For SiO2 (P3_121), the biaxial strain in the (0001) plane is sought at which the density equals 2.64 g/cm³ to within 0.01 g/cm³. The runs are done with PBEsol in ABINIT 10.8.3. Runs are available only at -3, -2, -1 and 0 %.

At 0 %, the first result is 2.58 g/cm³.

It is known that stretching a crystal usually lowers its density. The value so far being too low, −1 % was chosen next and gave 2.63 g/cm³. The target of 2.64 g/cm³ is met within the tolerance, and the search is complete.